### Searching crystals of space group I4mm for a given maximum zone-centre phonon frequency without LO shift

I look for a maximum zone-centre phonon frequency without LO shift of 98 cm⁻¹, within 10 cm⁻¹, among 12 crystals of space group I4mm. The calculations are done with PBEsol in the unnamed code, one crystal at a time.

The table below lists the bulk modulus of every candidate, taken from earlier calculations.

```
candidate,bulk modulus (GPa)
HfTaNbN3,310.98
AlCoCu,175.22
CaZn3Ga,64.71
Al3NiRu,170.10
InSnBi,48.74
BaZn3Ga,52.87
SrZn3Ga,59.04
SrMg2AlIn,39.94
SrCuGe3,72.68
TiAlIr,176.97
ZrTaCu,148.97
BaAl2AuGe,71.08
```

Among crystals of space group I4mm, a higher bulk modulus has mostly gone with a higher maximum zone-centre phonon frequency without LO shift in earlier results, so I let that steer the search.

For BaAl2AuGe, the first candidate, I find 281 cm⁻¹. That is too high, so I turn to a crystal with a lower bulk modulus: InSnBi, at 48.74 GPa. It gives 100 cm⁻¹. This is near enough to 98 cm⁻¹, and I take this crystal as the one sought.